We search for the biaxial strain in the (10-10) plane that brings the density of NbN (WC type) to 8.420 g/cm³, with a tolerance of 0.020 g/cm³. Each run uses PBE in VASP 6.6.1. The choice of settings is limited to -3.6, -2.4, -1.2 and 0 %.

We start at -3.6 % and obtain 8.553 g/cm³. It is known that stretching a crystal usually lowers its density. The value so far is too high, so the next run uses -2.4 %, with a result of 8.406 g/cm³. The value is close enough to the target, so the search ends after two runs. Between the runs, the value of 8.420 g/cm³ itself is reached at roughly -2.51 %.